Using LDA in SIESTA 5.4.2, we calculate the electron affinity of candidates from a set of 12 sheets that contain selenium, one at a time, until one lies within 0.09 eV of 3.57 eV. Structure relaxation was done beforehand, using PBEsol. Earlier calculations give the band gap for each of the candidates, as listed below.

| candidate | band gap (eV) |
|---|---|
| Ge4Te2SeS | 0.815 |
| Pt3SnSe8 | 0.946 |
| Hf2Sn2Se5S3 | 0.779 |
| WMoSe2S2 | 1.757 |
| Ge4Se3S | 0.983 |
| HfSn3Se4S4 | 0.307 |
| HfSeS | 0.488 |
| SnSeS | 0.816 |
| PtSnSe2S2 | 0.712 |
| Sb2Se3 | 0.778 |
| HfSe2 | 0.776 |
| ZrPtSn2Se4S4 | 0.550 |

For sheets that contain selenium, earlier results suggest that the band gap and the electron affinity move in opposite directions: a larger band gap mostly means a smaller electron affinity. The choice of candidate follows this rule. For PtSnSe2S2, the first crystal we try, the result is 4.94 eV. The value is above the target, so we go to a larger band gap. Ge4Se3S, with 0.983 eV, gives 3.54 eV. With this result, the crystal we were after has been found.